### Strain along [100] under uniaxial stress and the density of Ti3Nb2N5 (I4/mmm): locating a target value

Find the strain along [100] under uniaxial stress for which the density of Ti3Nb2N5 (I4/mmm) equals 6.720 g/cm³, within 0.004 g/cm³. The calculations use PBEsol and run in VASP. Calculations are available only at 0, +1, +2 and +3 %.

Start with 0 %. The calculation returns 6.749 g/cm³.

We have a value that is too high. It is known that stretching a crystal usually lowers its density. This points to +1 % as the next setting. That run gives 6.718 g/cm³. The target of 6.720 g/cm³ is reached within the tolerance. The search ends after two runs.